For W3MoO12 (Pmm2), the strain along [010] under uniaxial stress is varied until the uniaxial stress is 3.968 GPa within 0.600 GPa. Each run is a SevenNet-0 calculation in SevenNet 0.13.0. Runs are possible only at -3, -1.5, +1.5 and +3 %.

First run at -1.5 % gives -2.787 GPa. Next run: +1.5 %, chosen because the value is too low and more stretching needs more tensile stress. It gives 2.772 GPa. Moving further in the same direction, to +3 %, gives 5.588 GPa. Search ends without a match. 3.968 GPa lies between the results of the neighbours +1.5 % and +3 %, yet both miss the tolerance. +1.5 % comes closest at 2.772 GPa, and linear interpolation puts the target near +2.1 %.